This section follows a search for the biaxial strain in the (0001) plane that gives GeBi2Te4 (R-3m) a minimum direct gap of 1.045 eV, within 0.009 eV, the minimum direct gap being calculated with HSE06 in the unnamed plane-wave code. All structures had first been relaxed with rVV10, and the present calculations were carried out on these relaxed structures. The calculations, however, can be carried out only at the settings -3, -2, -1 and 0 %, and the answer must therefore be sought among these values.

At -1 %, the starting point, the result is 0.987 eV. The value so far lies below the target, but one run alone does not reveal the direction in which to move, so a second is made at -3 %, giving 1.109 eV. On a linear estimate based on the last two runs the target lies at roughly -2.0 %. Of the settings available, -2 % comes closest, and there the result is 1.049 eV. This meets the target 1.045 eV within the tolerance, which concludes the search after three runs.